### Searching crystals that contain aluminium for a target minimum direct gap

The task is to find, among 11 crystals that contain aluminium, one with a minimum direct gap of 1.313 eV, to within 0.090 eV. Each candidate is calculated separately with HLE17 in VASP. The crystal structures were relaxed beforehand with r2SCAN, a different method from the one used for the values here. For all candidates the mean atomic mass is known beforehand. The table below gives it.

| candidate | mean atomic mass (u) |
|---|---|
| LaAlS3 (cubic perovskite) | 52.4 |
| Al3In2As4P (Imm2) | 64.1 |
| AlN (P4_2/mnm) | 20.5 |
| Sc2AlIn2N5 (R-3m) | 41.7 |
| AlInAsP (R3m) | 61.9 |
| Al2PN (Pmc2_1) | 24.7 |
| Al4C3 (R-3m) | 20.6 |
| Al2GaSbAs2 (I-4m2) | 65.9 |
| Al4AgAu3O8 (Imm2) | 58.4 |
| Al4AsP3 (Amm2) | 34.5 |
| Al3GaInSb5 (R3m) | 87.4 |

To choose among the candidates, we use what earlier results for crystals that contain aluminium show: a higher mean atomic mass mostly comes with a smaller minimum direct gap.

First calculated is AlInAsP, and the result is 1.566 eV. That is too high, so the next candidate has a higher mean atomic mass: Al2GaSbAs2, with 65.9 u. It gives 1.145 eV. Since the result lies below the target, we turn to a crystal with a lower mean atomic mass. This is Al3In2As4P, at 64.1 u, and it gives 1.355 eV. This crystal meets the target of 1.313 eV, and the search stops after three runs.